For GeC (P6_3mc), the strain along [0001] under uniaxial stress is varied until the volume per atom comes within 0.02 Å³ of 12.25 Å³, with each setting calculated in MACE at the MACE-MPA-0 level. Runs are restricted to the settings -4.5, -3, -1.5 and 0 %.

At 0 %, a value of 12.38 Å³ is obtained in the first run. So far the result is too high. It is known that stretching a crystal usually gives it more volume. The search is therefore moved to -1.5 %, and 12.26 Å³ is obtained. This is within the tolerance around the target of 12.25 Å³, and the search is ended after two runs.